To find which of 15 crystals that contain tellurium reaches a Fermi velocity of 8.3 ×10⁵ m/s within 0.2 ×10⁵ m/s, the candidates are calculated one after another with GPAW at the PBE level.

Previous calculations have established the mean nearest-neighbour distance for each candidate, and the table that follows gathers these results.

| candidate | mean nearest-neighbour distance (Å) |
|---|---|
| CaCuTeO (Pmmm) | 2.40 |
| Zn2TeSe (P-6m2) | 2.76 |
| RhTe2 (CdI2 type) | 2.67 |
| MnCrTe2 (R3m) | 2.71 |
| Al2TeN (R-3m) | 2.41 |
| Hg2TeSe (P4/mmm) | 2.99 |
| TeSeO2 (P4/mmm) | 2.17 |
| IrTe2 (CdI2 type) | 2.67 |
| LiBTe2 (R3m) | 2.34 |
| Cu2Te (F-43m) | 2.63 |
| GaTe (rock salt) | 2.95 |
| ZrTe (WC type) | 2.92 |
| HgTe (CsCl type) | 3.29 |
| AlAgTe2 (R-3m) | 2.89 |
| GaTe (CsCl type) | 3.19 |

Earlier results for crystals that contain tellurium show that those with a larger mean nearest-neighbour distance mostly have a higher Fermi velocity, and this trend guided the choice of candidates.

Calculated first, Cu2Te has a Fermi velocity of 4.7 ×10⁵ m/s.

As the result falls short of the target, the search turns to a crystal with a larger mean nearest-neighbour distance, namely GaTe (CsCl type) (3.19 Å), and obtains 8.6 ×10⁵ m/s.

As the result exceeds the target, the search turns to a crystal with a smaller mean nearest-neighbour distance, namely Hg2TeSe (2.99 Å), and obtains 6.3 ×10⁵ m/s.

Taken together, the results obtained so far and the rule that guided the search place the desired crystal at a mean nearest-neighbour distance between 2.99 Å and 3.19 Å, yet none of the untried candidates falls within that window. The closest value came from GaTe (CsCl type), at 8.6 ×10⁵ m/s.